For ZnTe (zinc blende), the biaxial strain in the (111) plane is sought at which the band gap comes to 1.517 eV, with a tolerance of 0.010 eV. Each run uses MS2 as implemented in GPAW. The available runs are restricted to the settings 0, +0.75, +1.5 and +2.25 %.

The first run, at 0 %, gives 1.609 eV.
Because the initial run was made at the extreme setting and its value was too high, the search could continue in one direction only. At +1.5 % the value is 1.414 eV.
A linear estimate from the last two runs places the target near +0.71 %. The closest setting available, +0.75 %, yields 1.510 eV.
This meets the target: at +0.75 %, the result is 1.510 eV.